# MgSiN2 (R3m): in-plane stress against biaxial strain in the (0001) plane

The goal is an in-plane stress of -12.5 GPa for MgSiN2 (R3m), within 1.0 GPa. The setting varied is the biaxial strain in the (0001) plane. Calculations use PBE in VASP 6.6.1. The available settings are limited to -3, -1.5, +1.5 and +3 %.

The first run is at +3 %. It gives 9.9 GPa. The current value is too high. It is known that more stretching needs more tensile stress. The search therefore moves to +1.5 %, which gives 5.3 GPa. A straight line through the last two runs reaches the target at about -4.3 %. The nearest available setting is -3 %. The run at -3 % gives -12.9 GPa. The result matches the target of -12.5 GPa within the tolerance. No further runs are needed.